We look for the biaxial strain in the (0001) plane at which ScAlN2 (R-3m) has a volume per atom of 9.89 Å³, within 0.03 Å³, and run PBEsol calculations in Quantum ESPRESSO to find it. Runs exist only at the following settings: -1.6, -0.8, 0, +0.8 and +1.6 %.

We start at -0.8 % and obtain 9.61 Å³. The value so far is too low. Since stretching a crystal usually gives it more volume, the search moves to +0.8 %, which gives 9.87 Å³. With this result inside the tolerance, the search is complete.